## Finding the biaxial strain in the (110) plane that gives BeTe (zinc blende) the wanted density

We looked for the biaxial strain in the (110) plane at which the density of BeTe (zinc blende) comes to 4.865 g/cm³, give or take 0.010 g/cm³. All runs were done with PBEsol in GPAW. Keep in mind that results exist only at 0, +1.2, +2.4 and +3.6 %.

A first calculation at +2.4 % comes out at 4.956 g/cm³. The value so far is too high. Since stretching a crystal usually lowers its density, the next setting to try is +3.6 %, which gives 4.864 g/cm³. That counts as a match for the target, and the search ends here after two runs.